Calculations with r2SCAN in VASP 6.6.1 are made for one candidate after another, to find which of 15 crystals of space group R-3m that contain oxygen has an effective hole mass of 0.46 mₑ within 0.07 mₑ. Earlier calculations give the band gap of each candidate, listed below.

| candidate | band gap (eV) |
|---|---|
| RbKSn2O3 | 1.4 |
| La4Hf3TiO14 | 3.8 |
| Sc3AlCd2O8 | 3.1 |
| LaZnPO | 1.5 |
| Mg2AlGa3O8 | 4.3 |
| Mg3ZnO4 | 4.1 |
| ScAl2CNO | 0.4 |
| HfSiO4 | 2.2 |
| Sr3As2O8 | 4.9 |
| SrCa2P2O8 | 6.1 |
| LaMgPO | 2.3 |
| Sn2SeO3 | 2.1 |
| Ca3Mn2O8 | 1.5 |
| InAg7O4 | 0.6 |
| Zn2Al3InO8 | 3.5 |

Previous calculations on crystals of space group R-3m that contain oxygen show a tendency for the effective hole mass to be larger when the band gap is larger, and this informs the selection. Starting with LaMgPO, the result is 0.72 mₑ. Since the result is too high, Ca3Mn2O8 is chosen next for its smaller band gap of 1.5 eV. The result is 2.09 mₑ. The result for Ca3Mn2O8 does not follow the rule of thumb and lies further from the target. Factors other than the band gap must matter, so the search is continued. Since the result is too high, ScAl2CNO is chosen next for its smaller band gap of 0.4 eV. The result is 0.43 mₑ. This lies within the tolerance of the target, and the crystal is the one looked for. The search ends after three runs.